At which biaxial strain in the (100) plane does the mean nearest-neighbour distance of Ba4CaO5 (I4/mmm) reach 2.563 Å within 0.001 Å? Determined by calculations with PBE in VASP. Runs are possible only at -1.6, -0.8, 0, +0.8 and +1.6 %.

Run 1 at +1.6 %: 2.580 Å. The result is too high, and stretching a crystal usually moves its atoms apart. The search therefore continues with +0.8 %, giving 2.576 Å. The last two runs, joined by a straight line, put the target near −1.80 %. At −1.6 %, the closest setting available: 2.552 Å. By a straight line through the last two runs, the target lies at about −0.50 %. Run at −0.8 %, the nearest available: 2.563 Å. That matches 2.563 Å within tolerance, and the search stops here, after four runs.